Using VASP with PBE, 12 crystals that contain samarium are screened one at a time for a net spin moment per atom outside the frozen 4f shells of 0.27 μB, within 0.05 μB.

From earlier calculations, the volume per atom of each candidate is:

<table>
<tr><th>candidate</th><th>structure</th><th>volume per atom (Å³)</th></tr>
<tr><td>Sm2NiSe4</td><td>spinel</td><td>27.5</td></tr>
<tr><td>SmHoCo4P4</td><td>P4/mmm</td><td>14.0</td></tr>
<tr><td>RbSmMnS3</td><td>Cmcm</td><td>27.8</td></tr>
<tr><td>Sm3Co4Sn2As2</td><td>Immm</td><td>18.9</td></tr>
<tr><td>SmCr2GeC</td><td>Cmcm</td><td>14.9</td></tr>
<tr><td>SmNiB2</td><td>P4_1</td><td>14.2</td></tr>
<tr><td>SmMg2Co9</td><td>P6_3/mmc</td><td>13.7</td></tr>
<tr><td>Sm2Co12P7</td><td>P-6</td><td>12.2</td></tr>
<tr><td>SmErTi2Fe22</td><td>Cm</td><td>13.0</td></tr>
<tr><td>Sm3Fe2Co9C4</td><td>P6/mmm</td><td>11.9</td></tr>
<tr><td>SmTiCo11</td><td>Imm2</td><td>12.6</td></tr>
<tr><td>Sm3Co2B6</td><td>P6_3/m</td><td>14.5</td></tr>
</table>

Among crystals that contain samarium, a larger volume per atom has mostly gone with a smaller net spin moment per atom outside the frozen 4f shells in earlier results, and the search uses this as a guide.

Starting with RbSmMnS3 gives a net spin moment per atom outside the frozen 4f shells of 0.00 μB. With the result too low, the search moves to Sm2NiSe4, whose volume per atom is 27.5 Å³, a smaller value. It yields 0.00 μB. Too low. Moving to a smaller volume per atom, the next candidate is Sm3Co4Sn2As2 (18.9 Å³), which gives 0.28 μB. Result within tolerance: Sm3Co4Sn2As2, with 0.28 μB. Runs made: three runs.